### Determination of the strain along [001] under uniaxial stress required for a given mean nearest-neighbour distance of Zn2GeSnO6 (C2/m)

The question is at which strain along [001] under uniaxial stress the mean nearest-neighbour distance of Zn2GeSnO6 (C2/m) reaches 1.9157 Å, within 0.0004 Å. It is answered by calculations with r2SCAN in VASP 6.6.1. At settings other than -2, -1, 0, +1 and +2 %, no runs could be done.

At 0 %, the first calculation yields 1.9131 Å.

The current result is too low, and stretching a crystal usually moves its atoms apart. This fixes the side on which the next setting is chosen. At +2 % the calculation gives 1.9156 Å.

This lies within the tolerance, and the search ends after two runs.